Calculations with PBEsol in VASP 6.6.1 are used to find which of 12 crystals of space group Pmm2 has a Debye temperature of 298.16 K to within 20.00 K, treating one candidate at a time. For each candidate, the volume per atom has already been calculated. The values are as follows.

```
candidate  volume per atom (Å³)
Si3SnC4                    11.6
Ta2NbVC4                   10.5
CdHgTeSe                   31.5
CuPtMo2                    14.2
MnCoNiPd                   12.2
GaInAsP                    24.0
CrMoN2                      8.9
SrTi2PbO6                  12.1
TaNbC2                     11.3
NaYSO                      22.4
NaZn2TlF6                  13.4
NbMoN2                     10.3
```

The choice of the next candidate is guided by earlier results for crystals of space group Pmm2, in which a larger volume per atom is mostly accompanied by a lower Debye temperature.

The first candidate is Si3SnC4, with a calculated Debye temperature of 841.33 K.

This is above the target, so a crystal with a larger volume per atom is taken next. The choice is GaInAsP, whose volume per atom is 24.0 Å³, and it gives 309.32 K.

This lies within the tolerance, and the crystal is accordingly the one being looked for.